The target is a mean nearest-neighbour distance of 2.0451 Å for MgZnCdO3 (Imm2), to within 0.0006 Å. The setting varied is strain along [100] under uniaxial stress, and each run uses PBE in VASP 6.6.1. The data cover the settings -3, -1.5, 0, +1.5 and +3 % and no others.

The search begins at 0 %, with a result of 2.0403 Å. It is known that stretching a crystal usually moves its atoms apart. With the current value too low, the next run uses +1.5 % and yields 2.0428 Å. A straight line through the last two runs reaches the target at about +2.9 %. The nearest available setting is +3 %, which gives 2.0449 Å. That result meets the target of 2.0451 Å within the tolerance, so no further runs are needed.